Finding the pressure that gives AlNi (CsCl type) a desired volume per atom

To find out which pressure gives AlNi (CsCl type) a volume per atom of 11.046 Å³, within 0.050 Å³, we carry out a series of PET-MAD-S 1.6 calculations in UPET 0.3.1. Calculations are available only at the following settings: 0, 4, 8 and 12 GPa.

Starting at 4 GPa, the result is 11.431 Å³. With the result too high, we can rely on a simple physical fact: pressure lowers the volume per atom. The setting that this suggests next is 12 GPa, and it gives 10.947 Å³.

Since the results at 4 GPa and 12 GPa bracket the target, the next run is at 8 GPa, in between, and it yields 11.172 Å³. Between 8 GPa and 12 GPa the result passes through 11.046 Å³, but no available setting lies close enough to it. The best we can offer is 12 GPa, which gives 10.947 Å³. If the results change linearly between the two settings, the target would be met at about 10.2 GPa.